Matching a target band gap within crystals of space group Imm2

Which of 9 crystals of space group Imm2 has a band gap of 0.463 eV within 0.050 eV? The band gap is calculated with revPBE in GPAW, one candidate at a time. Prior to these calculations, the structures were relaxed with r2SCAN. The mean atomic mass of each candidate is already known:

```
candidate    mean atomic mass (u)
AlIn2Sb3                   103.65
AlIn2P3                     58.26
MgZnCd2Se4                  78.80
B3P2N                       18.06
Cd2Hg3Te4Se                141.60
AlIn2N3                     49.77
AlIn2As3                    80.23
Zn2Hg3Te4Se                132.19
Al2GaBi3                   125.10
```

Earlier results for crystals of space group Imm2 show that those with a higher mean atomic mass mostly have a smaller band gap, which guides the choice.

We start with Al2GaBi3, whose band gap comes out as 0.000 eV.

Too low. The next candidate has a lower mean atomic mass: AlIn2As3, at 80.23 u, gives 0.435 eV.

It is thus the crystal sought, identified after two runs.